A target elastic constant C44 among crystals that contain hafnium

To find an elastic constant C44 of 103.5 GPa within 7.0 GPa among 15 crystals that contain hafnium, the candidates are calculated one by one with PET-OMAD-S in UPET. The formation energy of the candidates, as obtained in earlier calculations, is summarised in the following table.

| candidate | structure | formation energy (eV/atom) |
|---|---|---|
| HfTaVN3 | P3m1 | -1.38 |
| HfTiTaN3 | P3m1 | -1.67 |
| Zr3HfN4 | P-6m2 | -1.93 |
| Hf3InN4 | Pm-3m | -1.29 |
| HfNbC | R3m | -0.61 |
| HfSi4GeN8 | R3m | -0.94 |
| HfNb3Si2C6 | P3m1 | 0.02 |
| YHfN2 | R-3m | -1.99 |
| HfTa5C6 | P-3m1 | -0.76 |
| Hf3TiCN3 | P4mm | -1.72 |
| Zr2HfN3 | P-3m1 | -1.97 |
| Hf3CN | R3m | -1.25 |
| CaHfCd2Sn4 | P4/mmm | -0.30 |
| Hf2Be2AlSb | P-6m2 | -0.22 |
| Hf2Ti2VN5 | R-3m | -1.76 |

For crystals that contain hafnium, earlier results indicate that the formation energy and the elastic constant C44 mostly move in opposite directions: a higher formation energy tends to accompany a smaller value of elastic constant C44. The choice of candidates follows this.

First, Hf2Be2AlSb is calculated, giving an elastic constant C44 of 95.5 GPa. To raise the value, the next candidate is CaHfCd2Sn4, with a lower formation energy of -0.30 eV/atom. Its result is 29.5 GPa. Against the rule of thumb, the result for CaHfCd2Sn4 lies further from the target. The formation energy alone does not determine the outcome, so the search proceeds. To raise the value, the next candidate is Hf3CN, with a lower formation energy of -1.25 eV/atom. Its result is 81.8 GPa. From a linear estimate, the target corresponds to a formation energy of about -1.64 eV/atom. The search continues with HfTiTaN3, whose formation energy of -1.67 eV/atom is nearest, and obtains 196.5 GPa. The last two results, joined by a straight line, point to a formation energy of about -1.33 eV/atom. Hf3InN4, with -1.29 eV/atom, is the closest remaining candidate and gives 104.1 GPa. This crystal fulfils the condition, which concludes the search.